I searched 10 crystals that contain yttrium for a band gap of 0.29 eV, allowing 0.07 eV either way, calculating one candidate at a time with WC in FLEUR. I took the crystal structures as relaxed with PBEsol and did not relax them again. Each candidate is listed below with its mean atomic mass, known in advance.

\begin{tabular}{lr}
\hline
candidate & mean atomic mass (u) \\
\hline
GdYPt2Pb2 (R3m) & 175.12 \\
YBi (rock salt) & 148.94 \\
YNiSb (half-Heusler) & 89.79 \\
YAlGa2N4 (P-42m) & 38.92 \\
KYSe2 (R-3m) & 71.49 \\
Y2PdPtBi2 (R3m) & 149.55 \\
YSc2AlN4 (Cm) & 32.73 \\
Y2Sc2AlInN6 (P2/m) & 41.13 \\
Y2AlGaO6 (R-3) & 37.05 \\
LuY2N3 (P-3m1) & 65.80 \\
\hline
\end{tabular}

The choice of candidates follows earlier results for crystals that contain yttrium: there, those whose mean atomic mass is higher mostly have a band gap that is smaller.

I started with YBi, whose band gap came out as 0.00 eV.

To bring the value up, I turned to a crystal with a lower mean atomic mass. That was YNiSb, at 89.79 u, which gave 0.30 eV.

This crystal is the one I was looking for, so the search ends here.